# Selecting from crystals of space group P-4m2 by longitudinal speed of sound

Among 10 crystals of space group P-4m2, a crystal with a longitudinal speed of sound of 3.416 km/s, within 0.200 km/s, was sought. Candidates were calculated one after another with LDA in CP2K. Values of the mean nearest-neighbour distance for all candidates came from earlier calculations and are shown below.

| candidate | mean nearest-neighbour distance (Å) |
|---|---|
| ZrTiCo2P2 | 2.36 |
| Ga2SbP | 2.44 |
| Hg2TeS | 2.62 |
| Ge3Sn | 2.49 |
| Ge3C | 2.13 |
| ScInN2 | 2.09 |
| ScAlN2 | 1.95 |
| AlInP2 | 2.40 |
| InAlSb2 | 2.69 |
| Cd2TeSe | 2.67 |

Among crystals of space group P-4m2, earlier results had shown that a larger mean nearest-neighbour distance was mostly accompanied by a lower longitudinal speed of sound. I used this to choose the next candidate. First, ScInN2 was calculated, with a result of 6.266 km/s. As the result lay above the target, Ge3Sn was taken next for its larger mean nearest-neighbour distance of 2.49 Å, and it gave 4.588 km/s. This was too high, so a crystal with a larger mean nearest-neighbour distance was tried next: Cd2TeSe, with a mean nearest-neighbour distance of 2.67 Å. It gave 3.474 km/s. This crystal met the target within the tolerance, which concluded the search after three runs.